Among 9 crystals that contain indium, which one has an effective electron mass of 0.08 mₑ? The tolerance is 0.02 mₑ. Candidates are calculated one after another with PW91 in GPAW. All calculations start from structures that PBEsol had already relaxed.

Earlier calculations give the band gap for every candidate. The following table lists them.

| candidate | band gap (eV) |
|---|---|
| GaInCu2O4 (P-3m1) | 0.5 |
| In2CuAgCl8 (P-4) | 1.1 |
| AlInO3 (R-3c) | 2.2 |
| AlGaInAs3 (Imm2) | 0.5 |
| Al2In2SbP3 (Amm2) | 0.6 |
| YGa2InN4 (P3m1) | 0.8 |
| GaIn3P4 (P-43m) | 0.8 |
| AlGaIn2S6 (P-6m2) | 0.4 |
| Sc2InN3 (P-3m1) | 1.1 |

Among crystals that contain indium, a larger band gap mostly goes with a larger effective electron mass. The search uses this rule to choose the next candidate.

The first candidate is YGa2InN4. Its effective electron mass comes out as 0.14 mₑ.

The target is lower than this result. A candidate with a smaller band gap is therefore chosen. Al2In2SbP3, at 0.6 eV, gives 0.12 mₑ.

The result exceeds the target. So we choose GaInCu2O4, whose band gap is smaller at 0.5 eV. Its result is 0.47 mₑ.

The result for GaInCu2O4 moved away from the target, against the rule of thumb. So band gap is not all that counts. To bring the value down, a candidate with a smaller band gap is needed. AlGaIn2S6, whose band gap is 0.4 eV, gives 0.10 mₑ.

This is the crystal that was looked for. No further candidates need to be checked.